### Searching among crystals that contain cadmium for a given band gap

We now seek, among 14 crystals that contain cadmium, a crystal with a band gap of 0.41 eV, allowing 0.06 eV. The band gap is obtained with PBEsol in Elk for one candidate after another. All crystal structures were first relaxed with a different method, namely PBE, and then used in these calculations.

What we know in advance is the mean atomic mass of each candidate, shown in the table below.

\begin{tabular}{lr}
\hline
candidate & mean atomic mass (u) \\
\hline
Cd5Te3Se2 (I-4m2) & 110 \\
RbCdCl3 (cubic perovskite) & 61 \\
Cd2SeS (P3m1) & 84 \\
In2Cd (antifluorite) & 114 \\
InCd3 (Cu3Au type) & 113 \\
Cd3TeS2 (I-4m2) & 88 \\
CdHgSeS (P3m1) & 106 \\
CdZnS2 (P3m1) & 60 \\
CsCdCl3 (cubic perovskite) & 70 \\
CdO (rock salt) & 64 \\
Mg2Cd2AgAu (P-6m2) & 96 \\
ZnCdSe2 (R3m) & 84 \\
CdSe (zinc blende) & 96 \\
Cd2TeSe (P-4m2) & 108 \\
\hline
\end{tabular}

Earlier results for crystals that contain cadmium show that those with a higher mean atomic mass mostly have a smaller band gap. This guides the choice of the next candidate.

First we calculate CsCdCl3, which gives 1.57 eV.

The result lies above the target. We therefore turn to a crystal with a higher mean atomic mass, namely Cd5Te3Se2 (110 u), and obtain 0.32 eV.

The value falls short, so we pick CdHgSeS, whose mean atomic mass is lower at 106 u. It yields 0.00 eV.

Against expectation, CdHgSeS ends up further from the target. The mean atomic mass is a guide, not a law, and the search continues. To bring the value up, we move to a lower mean atomic mass and take Cd3TeS2, at 88 u. The calculation gives 0.38 eV.

Its result lies within the tolerance of the target, so this is the crystal sought, found after four runs.